The question is at which strain along [110] under uniaxial stress the volume per atom of Al3InAs4 (P-43m) reaches 24.08 Å³, within 0.01 Å³. We answer it with MACE-MPA-0+D3(BJ) calculations in MACE 0.3.16. Only -1, -0.5, 0, +0.5 and +1 % are possible settings for a run here.

Run one, at 0 %: 24.04 Å³. The current value is too low, and stretching a crystal usually gives it more volume. So the next run uses +1 %. The result is 24.12 Å³. From the last two runs, a straight line gives about +0.50 %. Closest available is +0.5 %, which gives 24.08 Å³. +0.5 % gives 24.08 Å³, which is within range of 24.08 Å³. We are done after three runs.